# Finding the pressure that gives B8AsPN6 (Pmm2) the wanted density

The question here is what pressure brings the density of B8AsPN6 (Pmm2) to 2.93 g/cm³, to within 0.02 g/cm³. Calculations with PET-MAD-S 1.6+D3(BJ) in UPET 0.3.1 answer it. For this check, the available settings are 0, 1.5, 3 and 4.5 GPa, so the answer has to come from one of those.

Run 1 at 1.5 GPa comes out at 2.76 g/cm³. The value so far is too low. Since pressure raises the density, the next run goes to 4.5 GPa, which gives 2.93 g/cm³. That is within the tolerance, so the search stops here.